The aim is the strain along [010] under uniaxial stress at which Si10Ge5Sn (P1) has a volume per atom of 21.250 Å³, within 0.020 Å³. Runs with PBEsol in GPAW 26.7.0 are used to find it. The available settings are limited to -3.6, -2.4, -1.2 and 0 %.

The search starts at -2.4 %, which gives 21.399 Å³. It is known that stretching a crystal usually gives it more volume. The value so far being too high, -3.6 % was chosen next and gave 21.244 Å³. This meets the target of 21.250 Å³ within the tolerance, and the search stops after two runs. Interpolating between the runs places exactly 21.250 Å³ at about -3.55 %.